There are 15 crystals of space group R3m to choose from. We want one whose minimum direct gap is 0.831 eV, to within 0.100 eV. The minimum direct gap is calculated for each candidate in turn, with SIESTA at the vdW-DF-cx level. Earlier calculations cover the volume per atom of each candidate. The values are collected in this table.

```
candidate    volume per atom (Å³)
GePbSeS                     24.54
BN                           8.56
KBrO3                       16.45
MgZnTeSe                    27.63
AlCuAsCl                    21.98
In5AsP4                     26.78
Mg2Zn3Te4Se                 29.07
Mg2PI                       30.52
Be3CdTe2S2                  21.04
GaSe                        25.23
Mg2PCl                      25.80
Mg2PBr                      27.92
WTeS                        21.25
B4SbAs2P                    14.60
ZrSiC2                      13.42
```

In earlier results for crystals of space group R3m, candidates whose volume per atom is larger mostly have a minimum direct gap that is smaller. We rely on this when choosing.

Candidate 1 is Be3CdTe2S2. It gives 1.618 eV. Since the value is too high, we look for a larger volume per atom. GaSe has 25.23 Å³. It gives 0.790 eV. This crystal matches the target within the tolerance. The search is done.